Among 11 crystals of two elements, we search for one whose volume per atom equals 32.4 Å³ to within 0.8 Å³. Each candidate is calculated in turn with BLYP in GPAW.

For every candidate, the mean atomic mass is known in advance and is given in the following table.

```
candidate    structure  mean atomic mass (u)
CuO             P4/mmm                    40
InPd         CsCl type                   111
BeS        zinc blende                    21
CuO          CsCl type                    40
NbW          rock salt                   138
AlAs       zinc blende                    51
GaF        zinc blende                    44
SnSb              R-3m                   120
Ag2O             Pn-3m                    77
KI           rock salt                    83
BP         zinc blende                    21
```

For crystals of two elements, earlier results indicate that the volume per atom is mostly larger where the mean atomic mass is higher. This relation helps in choosing which candidate to try.

1. A first calculation on GaF yields 23.2 Å³.
2. That falls short of the target, which points to a higher mean atomic mass. The next candidate is Ag2O (77 u), and it yields 19.5 Å³.
3. Against the guiding tendency, Ag2O ends up further from the target, a reminder that the mean atomic mass is not all that counts. We carry on. As the value is too low, the next candidate should have a higher mean atomic mass. For SnSb, with 120 u, the calculation gives 32.1 Å³.

That crystal meets the target within the tolerance, so the search concludes here, having taken three runs.